## Exercise: tuning the mean nearest-neighbour distance of TaNb3Bi4 (Pmm2) through the strain along [001] under uniaxial stress

Our target is a mean nearest-neighbour distance of 2.8926 Å for TaNb3Bi4 (Pmm2), with a tolerance of 0.0005 Å. The quantity to vary is the strain along [001] under uniaxial stress. Calculations are done with PBE in VASP 6.6.1. Only the settings -2, -1, 0, +1 and +2 % are available for the calculations.

At 0 %, the calculation gives 2.8879 Å.

Physics helps here: stretching a crystal usually moves its atoms apart. The current value is too low. So we move to +2 %. Its result is 2.8928 Å. The tolerance is met. The search took two runs.